**On the biaxial strain in the (0001) plane required for a specified volume per atom in LaGa2Pt3 (P6/mmm)**

The question considered here is which biaxial strain in the (0001) plane brings the volume per atom of LaGa2Pt3 (P6/mmm) to 18.206 Å³, to within 0.030 Å³. It is answered by calculations in VASP with PBEsol. Runs were possible at 0, +1, +2 and +3 % only, and the discussion below is confined to these settings.

At +3 %, the initial calculation yields a value of 18.651 Å³. At +2 %, the calculation gives 18.422 Å³. This setting was selected because the preceding value was too high and because stretching a crystal usually gives it more volume. The straight line defined by the last two results crosses the target at roughly +1.1 %. The run at +1 %, the nearest setting, gives 18.197 Å³. With this result, the target of 18.206 Å³ is met within the tolerance, and the search concludes after three runs.